Searching crystals that contain germanium for a wanted band gap

The goal is a band gap of 2.66 eV, within 0.10 eV. The candidates are 14 crystals that contain germanium. We calculate them one after the other with vdW-DF-cx, using VASP.

For each candidate, the volume per atom is known from earlier work. Here are the values.

| candidate | volume per atom (Å³) |
|---|---|
| HfSi5Ge6 (Cm) | 21.08 |
| TaInGe2O6 (P4/mmm) | 13.23 |
| HfSi2GeO8 (Imm2) | 9.46 |
| GeSb2Te4 (R3m) | 30.36 |
| TiGeO3 (cubic perovskite) | 11.41 |
| GeSb2Se4 (R3m) | 25.30 |
| TiGeSeO2 (Pmm2) | 15.69 |
| MgGeO3 (Cmcm) | 9.34 |
| Si5Ge6Pb (Cm) | 23.17 |
| Si2GeSn3N8 (Cm) | 11.16 |
| NiPdGe2 (Pmn2_1) | 14.80 |
| ZnGeN2 (P-6m2) | 12.80 |
| ZrGeO3 (cubic perovskite) | 13.79 |
| Ge3C (P-4m2) | 16.95 |

Which candidate comes next? For crystals that contain germanium, earlier results help. A larger volume per atom there mostly means a smaller band gap. First we calculate TaInGe2O6. Its band gap is 0.72 eV. The value is below the target. So the next crystal should have a smaller volume per atom. MgGeO3 has 9.34 Å³, and it gives 2.60 eV. This value is close enough to 2.66 eV. We have found our crystal.